# Finding the biaxial strain in the (001) plane that gives NiO (rock salt) a set volume per atom

Task: find the biaxial strain in the (001) plane at which the volume per atom of NiO (rock salt) reaches 9.288 Å³ within 0.010 Å³, using r2SCAN calculations in VASP 6.6.1. The search is restricted to the settings -0.8, 0, +0.8 and +1.6 %.

At 0 %: 9.189 Å³. Stretching a crystal usually gives it more volume. With the value too low, the search moves to +1.6 %, which gives 9.385 Å³. A linear estimate puts the target at about +0.81 %, so +0.8 % is next and gives 9.287 Å³. This is within the tolerance of the target, so the search ends.